**Screening films with (110) faces for a target surface energy**

This memo covers a search through 12 films with (110) faces for a surface energy of 0.61 J/m², with a tolerance of 0.06 J/m². I run PBEsol calculations in GPAW 26.7.0 on one candidate at a time.

Earlier calculations give the mean nearest-neighbour distance for each candidate, as follows.

```
candidate          crystal structure    film  mean nearest-neighbour distance (Å)
GaSnTe2(110)                  P4/mmm   9.1 Å                                 2.96
InAs(110)                zinc blende  10.7 Å                                 2.62
GeS2(110)                      I-42d   7.9 Å                                 2.16
Sn4Pb2Te3Se3(110)               P2/m   3.8 Å                                 2.76
ZrWTe8(110)                     P422  18.3 Å                                 2.81
ZnCo2Ge(110)                 Heusler   6.0 Å                                 2.41
PbTe(110)                  rock salt   9.1 Å                                 3.03
GeSe2(110)                     I-42d   6.1 Å                                 2.31
Cs3I2Br(110)                  P4/mmm   9.4 Å                                 3.74
ScAlN2(110)                   P4/mmm   6.4 Å                                 2.07
MnAl(110)                     P4/mmm  11.6 Å                                 2.56
Ta2O5(110)                      Cmmm  11.1 Å                                 1.91
```

Earlier results for films with (110) faces show that those with a larger mean nearest-neighbour distance mostly have a lower surface energy. This relation guides the choice among the candidates.

Starting with PbTe(110), I obtain a surface energy of 0.32 J/m².

The value lies below the target, which points to a smaller mean nearest-neighbour distance. The next candidate is ZrWTe8(110), with 2.81 Å, and it yields 0.27 J/m².

Contrary to the rule, ZrWTe8(110) ends up further from the target. Mean nearest-neighbour distance does not decide everything, and the search goes on. Since the result is below the target, I picked a crystal with a smaller mean nearest-neighbour distance: MnAl(110), at 2.56 Å. It gives 2.20 J/m².

A linear estimate from the last two results points to a mean nearest-neighbour distance near 2.77 Å. The closest remaining crystal is Sn4Pb2Te3Se3(110), at 2.76 Å, which gives 0.49 J/m².

Linear estimate from the last two results: a mean nearest-neighbour distance of about 2.75 Å. Nearest remaining candidate: InAs(110), with 2.62 Å. Result: 0.56 J/m².

That is within tolerance of the target, so this is the crystal the search was for.